We search 10 crystals of space group I-42d for one with a mean nearest-neighbour distance of 1.82 Å within 0.03 Å, calculating mean nearest-neighbour distance with SG4 in VASP 6.6.1 for one candidate at a time.

Known values of mean atomic mass for all candidates are as follows.

| candidate | mean atomic mass (u) |
|---|---|
| CdPbAs2 | 117 |
| MgGeP2 | 40 |
| Cd2GeO4 | 52 |
| CuSiP2 | 38 |
| ScCuSe2 | 67 |
| Zn2GeO4 | 38 |
| Mg2GeO4 | 26 |
| CdPbP2 | 95 |
| MgGeSb2 | 85 |
| ZnSnP2 | 62 |

Among crystals of space group I-42d, previous calculations indicate that those with a higher mean atomic mass mostly have a larger mean nearest-neighbour distance, which is used to select the next candidate.

The search starts with Cd2GeO4: 1.90 Å.

Since the result is too high, the next candidate has a lower mean atomic mass. MgGeP2, with 40 u, gives 2.37 Å.

The result for MgGeP2 moved away from the target, contrary to the rule of thumb, indicating that mean atomic mass is not the only factor. The next candidate, Mg2GeO4, has a lower mean atomic mass of 26 u, chosen because the last result was too high. Its result is 1.82 Å.

As this result lies within tolerance of the target value, this crystal is the one sought.